## Tuning the density of ZrHf (WC type) by biaxial strain in the (0001) plane

Calculations with PBEsol, performed in SIESTA 5.4.2, are used to determine the biaxial strain in the (0001) plane at which the density of ZrHf (WC type) equals 10.72 g/cm³ to within 0.03 g/cm³. Within this study, a crystal can be evaluated at -4.5, -3, -1.5 and 0 % only.

A first calculation is made at 0 % and returns 10.17 g/cm³. The result up to this point is too low. Given that stretching a crystal usually lowers its density, the setting −3 % is examined next. It gives 10.54 g/cm³. Drawing a straight line through the two most recent points, one expects the target at roughly −4.5 %. The run at −4.5 %, the nearest available setting, gives 10.71 g/cm³. With this result inside the tolerance, the search is complete after three runs.